Here we look for the pressure at which the lattice parameter c of TiSnPb2O6 (P4/mmm) equals 7.921 Å, within 0.010 Å, based on PBE calculations in VASP. Runs are available only at the following settings: 0, 5, 10 and 15 GPa.

The first calculation is done at 0 GPa and comes out at 8.061 Å. At this point the value is too high. We know that pressure usually shortens the lattice parameters. Following that, the next choice is 10 GPa, and the result is 7.920 Å. This result is close enough to the target of 7.921 Å, and the search stops after two runs. By interpolation between the runs, 7.921 Å exactly corresponds to about 9.93 GPa.